**Finding the thickness of a film with (10-10) faces at which TaMo3N4 (P-3m1) reaches a target mean nearest-neighbour distance**

We sought the thickness of a film with (10-10) faces at which the mean nearest-neighbour distance of TaMo3N4 (P-3m1) reaches 2.119 Å, within 0.003 Å, using PBEsol calculations in the unnamed plane-wave code. Within this study, runs can be made at 4.9, 7.4, 9.9 and 12.3 Å and at no other setting.

Starting from 7.4 Å, we obtain 2.112 Å. This is too low. Since one run does not show which direction to take, a second run was made at 9.9 Å, giving 2.119 Å. The result agrees with the target of 2.119 Å within the tolerance, so the search stopped here.